## Search over biaxial strain in its plane for a target mean nearest-neighbour distance in BiAsTeSe2 (single layer)

Task for BiAsTeSe2 (single layer): tune the biaxial strain in its plane until the mean nearest-neighbour distance hits 2.8353 Å, within 0.0020 Å. All runs use PBE in VASP. We can run the calculations only at -2, -1, 0, +1 and +2 %.

The run at 0 % gives 2.8239 Å. We know that stretching a crystal usually moves its atoms apart. With the value too low, the next setting is +2 %, and it returns 2.8446 Å. Drawing a straight line through the last two points puts the target near +1.1 %. At +1 %, the nearest option, we obtain 2.8342 Å. The value is close enough to 2.8353 Å, so the search closes after three runs.